Finding a crystal with a given density of states near the Fermi level among crystals that contain tantalum

Which of 9 crystals that contain tantalum has a density of states near the Fermi level of 0.284 states/eV per atom, within 0.020 states/eV per atom? We calculate the density of states near the Fermi level with r2SCAN in the unnamed code, one candidate at a time.

Earlier calculations provide the volume per atom of all candidates, listed here.

```
candidate  structure  volume per atom (Å³)
TaNbCN          Pmm2                 11.14
HfTaC2         P-3m1                 12.40
LiScTa      P6_3/mmc                 18.63
Ta2I            C2/m                 21.40
Ta2Al5Ru      P4/mmm                 15.51
TaNbSi          P3m1                 17.63
TiTa2N        P4/nmm                 14.13
TiTaV2Ge2       P4mm                 15.05
Ta3MoC2         P3m1                 13.46
```

The choice is guided by earlier results for crystals that contain tantalum, in which a larger volume per atom mostly goes with a higher density of states near the Fermi level.

We start with HfTaC2, which gives 0.263 states/eV per atom. The result lies below the target, so we pick Ta3MoC2, whose volume per atom of 13.46 Å³ is larger. Its result is 0.290 states/eV per atom. That is within the tolerance, so the search ends with this crystal.